Tuning the density of Zn3CdTeSeS2 (Cm) by biaxial strain in the (001) plane

The density of Zn3CdTeSeS2 (Cm) should come to 5.03 g/cm³, within 0.01 g/cm³. I search over the biaxial strain in the (001) plane, with r2SCAN in VASP. My choice is limited to 0, +0.5, +1 and +1.5 %.

I start at +1 %. It gives 4.97 g/cm³.

So far the result is too low. I know that stretching a crystal usually lowers its density. That points to +0.5 %, and there I got 5.00 g/cm³.

Drawing a straight line through the last two results, I expect the target at about 0.00 %. At 0 %, the nearest setting, the result is 5.03 g/cm³.

That is within the tolerance, so I stop here.